This problem asks for the biaxial strain in the (001) plane that brings the volume per atom of NaTaO3 (cubic perovskite) to 12.201 Å³, within 0.030 Å³. Each run is an LDA calculation in SIESTA 5.4.2. The settings for which runs can be made are limited to 0, +1, +2 and +3 %. Values between or beyond these cannot be calculated.

Starting at +3 %, the calculation gives 12.610 Å³.

It is known that stretching a crystal usually gives it more volume. As the value so far is too high, the next setting lies on the side this indicates, and the run at +1 % gives 12.193 Å³.

The target is thus met within the tolerance, and the search concludes after two runs.

Interpolated between the runs, the value 12.201 Å³ itself lies at about +1.04 %.